### Matching a target density in SrS (rock salt) by varying the share of S replaced by Te

For SrS (rock salt), a density of 4.54 g/cm³ is wanted, within 0.06 g/cm³. The share of S replaced by Te that gives it is found from PBEsol calculations in VASP 6.6.1. Runs are possible only at 0, 25, 50, 75 and 100 %.

First, 0 % is tried. It gives 3.72 g/cm³.

Too low a value was returned by the first run. That run had been made at an extreme setting. For this reason the remaining candidates all lie on one side, and 50 % is taken next. The result is 4.38 g/cm³.

Moving on in the same direction, 75 % is tried. It gives 4.67 g/cm³.

Between 50 % and 75 %, no further settings are available. The target of 4.54 g/cm³ falls between their results, but neither is within the tolerance. The closer value, 4.67 g/cm³, is given by 75 %. By a straight line between the two results, the target would be reached at about 64 %.